Which of 9 crystals of space group P-4m2 that contain tellurium has a maximum zone-centre phonon frequency without LO shift of 182.9 cm⁻¹, within 5.0 cm⁻¹? We calculate the maximum zone-centre phonon frequency without LO shift one candidate at a time with PBEsol in VASP. For all candidates, the mean atomic mass is known in advance:

| candidate | mean atomic mass (u) |
|---|---|
| Cd4TeS3 | 84.18 |
| NaIn3Sb2Te2 | 108.27 |
| MgCd3Te4 | 108.99 |
| Cs2K3NaTeO2 | 62.86 |
| Zn4Te3Se | 90.41 |
| Cd4Te3Se | 113.93 |
| Mn2TeSe | 79.11 |
| Hg4Te3Se | 158.02 |
| Mg2TeSe | 63.80 |

Since earlier results for crystals of space group P-4m2 that contain tellurium mostly pair a higher mean atomic mass with a lower maximum zone-centre phonon frequency without LO shift, we choose candidates accordingly.

The first candidate is Zn4Te3Se, with a maximum zone-centre phonon frequency without LO shift of 209.4 cm⁻¹. The result is above the target. Next is NaIn3Sb2Te2, with a higher mean atomic mass of 108.27 u, giving 184.8 cm⁻¹. That matches the target of 182.9 cm⁻¹, so this is the crystal sought.